At which biaxial strain in its plane the film height of ReMoS4 (single layer) comes to 3.25 Å, within 0.01 Å, is settled here by calculations with LDA in the unnamed code. Within this work, runs are possible at 0, +1, +2 and +3 % and at no other settings.

The first run, at 0 %, gives 3.29 Å. A value that is too high at an end of the range leaves just one direction to go. So the search moves to +1 %. This run gives 3.25 Å. Since this result is close enough to the target of 3.25 Å, the search ends.